**Tuning the volume per atom of In6WO12 (R-3) by share of In replaced by Al**

I want to know at what share of In replaced by Al the volume per atom of In6WO12 (R-3) comes to 12.3 Å³, within 0.2 Å³, and I determine this from MACE-MPA-0 calculations run in MACE. Runs are available only at 0, 16.7, 50, 83.3 and 100 %.

The first run, at 50 %, gives 11.3 Å³.
This is below the target, but one run alone does not show the trend. The second run, at 0 %, gives 12.9 Å³.
The straight line through the last two results meets the target at about 19 %. At 16.7 %, the closest setting, the result is 12.3 Å³.
This is close enough to the target of 12.3 Å³, and the search ends after three runs.